### Band gap of AlN (wurtzite) as a function of thickness of a film with (10-10) faces

The target is a band gap of 2.58 eV for AlN (wurtzite), with a tolerance of 0.01 eV. The setting varied is thickness of a film with (10-10) faces, and each point is calculated with RPBE in VASP. Before these calculations, the structures were relaxed with PBEsol. Calculations are available only at 8.1, 10.8, 13.5 and 16.2 Å.

The search begins at 13.5 Å, with a result of 2.73 eV. The value is above the target. To see the direction of change, the next run is at 10.8 Å, which gives 2.67 eV.

The direction is right, so the search continues further, to 8.1 Å, and obtains 2.58 eV. This is within the tolerance, so the search ends after three runs.